We search 11 crystals of two elements for one with a minimum direct gap of 6.03 eV within 0.20 eV, calculating minimum direct gap with r2SCAN+D4 in VASP 6.6.1 for one candidate at a time. Structural relaxation was performed with r2SCAN before the property calculations. The mean atomic mass of each candidate is known beforehand and listed below.

\begin{tabular}{lrr}
\hline
candidate & structure & mean atomic mass (u) \\
\hline
KCl & CsCl type & 37.27 \\
Cs2O & R-3m & 93.94 \\
CdP2 & Pna2\_1 & 58.12 \\
Au2O3 & Fdd2 & 88.39 \\
Rb3Bi & Fm-3m & 116.35 \\
SiC & P3m1 & 20.05 \\
SiO2 & rutile & 20.03 \\
CdTe & wurtzite & 120.00 \\
CaC2 & C2/m & 21.37 \\
MgS2 & R-3m & 29.48 \\
Cs3Bi & Fm-3m & 151.93 \\
\hline
\end{tabular}

Earlier results for crystals of two elements show that a higher mean atomic mass mostly accompanies a smaller minimum direct gap. This trend guides the choice of candidates. The first calculation, for Cs3Bi, yields 1.17 eV. The last value lies below the target. Moving to a lower mean atomic mass, KCl (37.27 u) is calculated, and 6.03 eV is obtained. As this result lies within tolerance of the target value, this crystal is the one sought.